In this part I wanted to find out which of 12 crystals that contain indium has a band gap of 1.1 eV, within 0.1 eV. I calculated the band gap for one candidate at a time with LAK in VASP 6.6.1. Before these calculations, I had relaxed the crystal structures with r2SCAN.

The table below lists the mean atomic mass of each candidate, which was already known.

| candidate | structure | mean atomic mass (u) |
|---|---|---|
| InCu3PdBi | P-6m2 | 103.5 |
| TiInNi2 | Heusler | 70.0 |
| Al2InSb2As | P3m1 | 81.2 |
| In2AsN | R3m | 79.6 |
| K3InCl6 | Fm-3m | 44.5 |
| GaInP2 | Pmn2_1 | 61.6 |
| Sc2In2N3F3 | C2 | 41.9 |
| InPd6BBi | P-6 | 108.1 |
| Al5InAs6 | P3m1 | 58.3 |
| InAg2 | Cm | 110.2 |
| Sc4InN5 | R-3m | 36.5 |
| CaInAsSe | R3m | 77.2 |

Among crystals that contain indium, a higher mean atomic mass mostly goes with a smaller band gap, according to earlier results. This helped me decide which candidate to try.

I started with Sc2In2N3F3, which gave 2.3 eV. The value was too high. I therefore picked GaInP2, with a higher mean atomic mass of 61.6 u, and got 2.0 eV. Because the result was too high, I looked for a higher mean atomic mass and chose CaInAsSe at 77.2 u. I got 1.0 eV. This crystal is the one I was looking for, so the search ended there.